# Search for the strain along [111] under uniaxial stress that yields a specified volume per atom in Si3SnC4 (P-43m)

Runs at different values of the strain along [111] under uniaxial stress were performed with PBEsol in VASP in order to bring the volume per atom of Si3SnC4 (P-43m) to 11.31 Å³, within 0.01 Å³. Runs are possible at -3.6, -2.4, -1.2 and 0 % only, and no other settings were considered.

The first calculation, at 0 %, gives 11.61 Å³.

It is known that stretching a crystal usually gives it more volume. With the value so far too high, -1.2 % was therefore calculated next, giving 11.51 Å³.

The straight line through the two latest values crosses the target at roughly -3.6 %. Accordingly, -3.6 % is chosen as the nearest available setting, and 11.31 Å³ is obtained.

This is within the tolerance of the target, 11.31 Å³, and the search was ended after three runs.